Using PBEsol in Elk 10.4.9, I search for the pressure that gives LiI (rock salt) an effective hole mass of 0.694 mₑ, with a tolerance of 0.008 mₑ. The available settings are 0, 1.5, 3 and 6 GPa. I cannot run the calculation at any other value.

The run at 0 GPa comes first and gives 0.752 mₑ. Because the first run, at the end of the range, gave a value that was too high, I could only move in one direction. I chose 1.5 GPa and obtained 0.696 mₑ. That is within the tolerance, so the search stops here.